Which pressure gives InAlN2 (Pmn2_1) a band gap of 1.769 eV? We accept any result within 0.007 eV. To find out, we run LAK calculations in VASP. The crystal structures were relaxed before these calculations. This was done with another method, PBE. Only the following settings can be chosen for a run: 0, 1.5, 3, 4.5 and 6 GPa.

Let us start with 0 GPa. The result is 1.691 eV. A result that is too low at the outermost setting leaves only one direction open. The subsequent run therefore used 3 GPa, for which the value was 1.766 eV. We are done. The run at 3 GPa gives 1.766 eV, close enough to 1.769 eV. In total we needed two runs.